This search looks for a volume per atom of 21.48 Å³, within 0.40 Å³, among 11 crystals of space group P3m1 that contain sulfur. Each candidate is calculated in turn, using PBEsol in VASP.

Each candidate's mean atomic mass is already known. It is listed below.

| candidate | mean atomic mass (u) |
|---|---|
| Hg3Se2S | 132 |
| CuAgS2 | 59 |
| SnSeS | 77 |
| ZnCd7S8 | 69 |
| PtSeS | 102 |
| TiSeS | 53 |
| Cd2SeS | 84 |
| MgPb2S3 | 89 |
| ZrSeS | 67 |
| NaLiZnS2 | 32 |
| TiAg2S3 | 60 |

For crystals of space group P3m1 that contain sulfur, earlier results link the two properties. Those with a higher mean atomic mass mostly have a larger volume per atom. The next candidate is chosen on this basis. The first candidate is MgPb2S3. Its volume per atom comes out as 29.35 Å³. This is too high. So a crystal with a lower mean atomic mass is next: NaLiZnS2, with 32 u. It gives 17.95 Å³. A straight line through the last two results points to a mean atomic mass of about 50 u. So TiSeS, with 53 u, is next. This gives 19.71 Å³. Linear estimate: a mean atomic mass of about 74 u. Nearest remaining candidate: SnSeS (77 u). Result: 24.58 Å³. The last two results give a linear estimate: a mean atomic mass of about 62 u. Of the candidates left, TiAg2S3 is closest, at 60 u. It gives 21.52 Å³. This is the crystal the search looked for.